Which of these 15 crystals of space group I4/mmm that contain silicon has a basal-plane phonon-limited resistivity at 300 K of 5 μΩ cm, within 1 μΩ cm? We'll check them one by one, using PBEsol in the unnamed plane-wave code. The table below shows the Drude plasma energy for each candidate. We have these from earlier calculations.

| candidate | Drude plasma energy (eV) |
|---|---|
| Cu3Si | 7.11 |
| ZrRu2Si2 | 4.96 |
| LaIr2Si2 | 4.01 |
| NbSi2 | 5.33 |
| TaSi2 | 5.67 |
| CaNi2Si2 | 5.45 |
| ZrCo2Si2 | 4.40 |
| ZrNi2Si2 | 5.25 |
| YOs2Si2 | 4.98 |
| WSi2 | 2.77 |
| LuRu2Si2 | 4.73 |
| ZrCu2Si2 | 3.11 |
| HfCu2Si2 | 3.45 |
| Pt2Si | 7.23 |
| HfCo2Si2 | 4.49 |

Earlier results for crystals of space group I4/mmm that contain silicon show a pattern. Those with a higher Drude plasma energy mostly have a lower basal-plane phonon-limited resistivity at 300 K. We use that to pick the next candidate. The first run is HfCu2Si2, and it gives 23 μΩ cm. That's above the target. We go for a higher Drude plasma energy: TaSi2, with 5.67 eV. Result: 9 μΩ cm. The value is too high, so we move to a higher Drude plasma energy. We take Cu3Si (7.11 eV) and get 5 μΩ cm. That matches 5 μΩ cm. This is the one. It took three runs.